## On the strain along [100] under uniaxial stress required for a given volume per atom of Al7Ga2As6P3 (Cm)

At which strain along [100] under uniaxial stress does the volume per atom of Al7Ga2As6P3 (Cm) come to 21.683 Å³, within 0.020 Å³? Calculations with PET-OMAD-S, carried out in UPET 0.3.1, are used to answer this. Runs are possible at -4.5, -3, -1.5 and 0 %, and at no intermediate or other setting.

The first run, at 0 %, gives 22.000 Å³. With the value too high, the choice of the next setting follows from physics: stretching a crystal usually gives it more volume. The run at -3 % gives 21.692 Å³. The result agrees with the target of 21.683 Å³ within the tolerance, so the search is complete after two runs.